Locating a chosen density of states near the Fermi level among crystals that contain tantalum

Calculations with PBE, carried out in CP2K for one candidate after another, are used to find which of 12 crystals that contain tantalum has a density of states near the Fermi level of 0.266 states/eV per atom within 0.020 states/eV per atom. Relaxation of the crystal structures had been carried out with PBEsol before the present calculations. As a guide, the known mean atomic mass of each candidate is collected in the table that follows.

\begin{tabular}{lrr}
\hline
candidate & structure & mean atomic mass (u) \\
\hline
ZrTaSi4 & F222 & 64.09 \\
Ta4VC5 & Immm & 83.48 \\
HfTaSnC & P3m1 & 122.54 \\
Ta2Nb2C3 & R3m & 83.39 \\
ScTaH2 & Pmmm & 56.98 \\
ScTaNO & P-6m2 & 63.98 \\
TaNbW2 & P2/m & 160.38 \\
HfTaSiC & R3m & 99.88 \\
Ti2TaC3 & P-3m1 & 52.12 \\
TaNbMo2Si4 & Pmmm & 72.26 \\
Ta2WN3 & P-62m & 97.96 \\
ZrTaC2 & P4/mmm & 74.05 \\
\hline
\end{tabular}

Within crystals that contain tantalum, earlier results show the density of states near the Fermi level mostly rising as the mean atomic mass does, so that a higher mean atomic mass points to a higher density of states near the Fermi level. This guides the selection.

1. The first candidate is ScTaH2, whose density of states near the Fermi level comes out at 0.366 states/eV per atom.
2. This is too high, so a crystal with a lower mean atomic mass comes next: Ti2TaC3, with 52.12 u. It gives 0.252 states/eV per atom.

Since this falls within the tolerance, the search is complete and this crystal is the answer.